# Finding a target band gap among crystals that contain oxygen

We search among 10 crystals that contain oxygen for one whose band gap equals 3.272 eV to within 0.200 eV. Each candidate is calculated in turn, using PBE in GPAW 26.7.0. The mean nearest-neighbour distance of every candidate is already known from earlier calculations, as the following table shows.

| candidate | structure | mean nearest-neighbour distance (Å) |
|---|---|---|
| ZrHfO4 | Pban | 2.07 |
| MgCdCo4O6 | P3m1 | 1.99 |
| Hf3SiO8 | R-3 | 1.92 |
| LaAgO2 | R-3m | 2.15 |
| BaCNClO | P2_1/m | 1.93 |
| MgSnB2O6 | R-3 | 1.53 |
| SrCoTeO2 | P4/mmm | 2.37 |
| SrMoSnO6 | P312 | 2.03 |
| CsNa2BO3 | Pmmn | 1.91 |
| NbAlSn2O6 | P4/mmm | 2.08 |

Since earlier results for crystals that contain oxygen show that a larger mean nearest-neighbour distance mostly goes with a smaller band gap, the mean nearest-neighbour distance of each candidate serves as a guide in choosing which one to try.

Taking LaAgO2 first, we obtain 2.913 eV.

The result falls short of the target. We therefore choose NbAlSn2O6, with its smaller mean nearest-neighbour distance of 2.08 Å, and the calculation gives 0.605 eV.

NbAlSn2O6 brings the value further from the target, contrary to the guide. The mean nearest-neighbour distance is therefore not all that counts, and the search continues. Because the last value is too low, the next candidate should have a smaller mean nearest-neighbour distance. CsNa2BO3, at 1.91 Å, is chosen and yields 3.296 eV.

This crystal is therefore the one the search was looking for.